The search covers 11 crystals that contain cadmium. Its aim is an elastic constant C44 of 28.55 GPa, within 1.00 GPa. Each step is one calculation with HSE06 in VASP 6.6.1.

The following table shows the formation energy for each candidate. The values come from earlier calculations.

```
candidate   structure  formation energy (eV/atom)
Cd2TeS          I-42d                      −0.645
In2CdSiAs4      I-42m                      −0.287
Ga2CdSiAs4      I-42m                      −0.330
CdSiAs2         I-42d                      −0.211
AlCdPS            R3m                      −0.739
CdSiSb2         I-42d                       0.005
ScCdPS            R3m                      −0.991
Cd2SeS          I-42d                      −0.748
InCdPS            R3m                      −0.525
AlCd2AgS4       I-42m                      −0.822
CdS          wurtzite                      −0.746
```

The choice of candidate follows a rule for crystals that contain cadmium. In earlier results, a higher formation energy mostly came with a higher elastic constant C44.

First, Ga2CdSiAs4 is calculated. It gives 54.22 GPa. The target is lower. Hence AlCd2AgS4 is tried, whose formation energy is lower at −0.822 eV/atom. Its value is 28.43 GPa. This crystal is the one that was looked for.